Dependence of the mean nearest-neighbour distance of Zr2Pb2N3F3 (Pmmm) on the pressure

At what pressure does the mean nearest-neighbour distance of Zr2Pb2N3F3 (Pmmm) come to 2.236 Å, within 0.003 Å? To find out, calculations were run with PBEsol in SIESTA 5.4.2. Calculations are available only at the settings 0, 5, 10 and 15 GPa.

At 0 GPa, the first calculation yields 2.261 Å.

The value so far is too high. Since pressure usually brings the atoms closer together, the next run used 5 GPa, which gave 2.235 Å.

This is close enough to the target of 2.236 Å, and the search stops.